At which pressure would the mean nearest-neighbour distance of Ta2Nb5VN8 (P3m1) come to 1.9320 Å, within 0.0010 Å? We answered this with r2SCAN runs in the unnamed code. Runs were possible only at 0, 3, 6, 9 and 12 GPa.

At 0 GPa, the first result was 1.9547 Å.

So far the value had been too high. As pressure usually brings the atoms closer together, the search continued at 6 GPa, where the result was 1.9417 Å.

Moving further in the same direction, we ran at 12 GPa and obtained 1.9298 Å.

The results at 6 GPa and 12 GPa bracketed the target. A run at 9 GPa, between the two, gave 1.9356 Å.

Between the neighbouring settings 9 GPa and 12 GPa the result passed the target of 1.9320 Å, but both values were outside the tolerance. We therefore recorded 12 GPa, whose value of 1.9298 Å was closest, and noted that a straight line between the two results reached the target at about 10.9 GPa.